For PbS (rock salt), the band gap depends on biaxial strain in the (001) plane. The aim is a value of 0.94 eV, within 0.01 eV. The calculations are done with HSE06@PBE in GPAW 26.7.0. Before these calculations, the structures were relaxed. The method for that step was PBE. The settings at which a calculation may be performed are restricted to -1.5, -0.75, 0, +0.75 and +1.5 %.

Start at 0 %. The result is 0.85 eV. The value is too low. With one run, the direction is open. A second run at +0.75 % yields 0.89 eV. The last two runs give a straight line. That line hits the target at roughly +1.69 %. So the next run is at +1.5 %. It yields 0.94 eV. The value is close enough to the target. No further runs are needed.